Search over pressure for a specified isotopically pure lattice thermal conductivity at 300 K of InGaZnO4 (R3m)

This memo sets out a search for the pressure giving InGaZnO4 (R3m) an isotopically pure lattice thermal conductivity at 300 K of 24.7 W/(m K) within 0.2 W/(m K), using r2SCAN calculations in the unnamed plane-wave code. Calculations can only be run at the following settings: 0, 2.5, 5 and 10 GPa.

Starting at 0 GPa, the value obtained is 22.9 W/(m K). Starting from an extreme setting produced a value that is too low, so every remaining candidate lies on the opposite side. Running 2.5 GPa next yields 24.7 W/(m K). The result is within tolerance of the target of 24.7 W/(m K), and the search closes here.